To find the biaxial strain in the (001) plane at which the density of MgZnO2 (P4/mmm) comes to 5.47 g/cm³, give or take 0.02 g/cm³, I did a series of LDA+U runs in Quantum ESPRESSO 7.5. I have -3, -1.5, 0, +1.5 and +3 % to choose from when setting up runs, and nothing in between.

I started at -3 %, which gives 5.66 g/cm³.

The result so far is too high. Since stretching a crystal usually lowers its density, I moved to -1.5 %, which gives 5.57 g/cm³.

The linear estimate from the last two points is about +0.2 %. I ran the closest available setting, 0 %, and got 5.47 g/cm³.

This lies within the tolerance, which ends the search after three runs.